The biaxial strain in the (001) plane at which the volume per atom of Li2O (antifluorite) reaches 7.533 Å³, within 0.030 Å³, is sought by calculations with LDA in VASP. Calculations can be carried out at -2, -1, 0, +1 and +2 % and at no other settings.

A first run is made at 0 % and gives 7.610 Å³. The value obtained so far is too high. Since stretching a crystal usually gives it more volume, −1 % was run next, and 7.478 Å³ was obtained. The search ends without a setting being found. The results for −1 % and 0 %, which are neighbours among the available settings, enclose 7.533 Å³, yet both lie outside the tolerance. −1 % comes closest, at 7.478 Å³. By linear interpolation, 7.533 Å³ would be reached at about −0.6 %.